Problem: at which strain along [0001] under uniaxial stress does the volume per atom of TaMo3S8 (P-6m2) reach 19.1 Å³, within 0.1 Å³? I answer this with r2SCAN+D3(BJ) calculations in the unnamed plane-wave code. For the calculations, I am limited to 0, +1.5, +3 and +4.5 %.

The first run, at 0 %, gives 18.3 Å³. The result is too low. I know that stretching a crystal usually gives it more volume, so the next setting is +1.5 %. It gives 18.5 Å³. Still not far enough. I move on to +4.5 % and obtain 19.1 Å³. This is within the tolerance, so the search ends here after three runs.